Goal: find the biaxial strain in the (001) plane at which AlGaBiAs (I2_12_12_1) has a density of 6.186 g/cm³ (±0.010 g/cm³). All runs used LDA in CP2K 2026.2. Runs are only available at -2, -1, 0, +1 and +2 %.

Starting at 0 %: 6.050 g/cm³. Stretching a crystal usually lowers its density. With the current value too low, that points to -2 %, and the run there gives 6.182 g/cm³. That is close enough, so the search stops after two runs.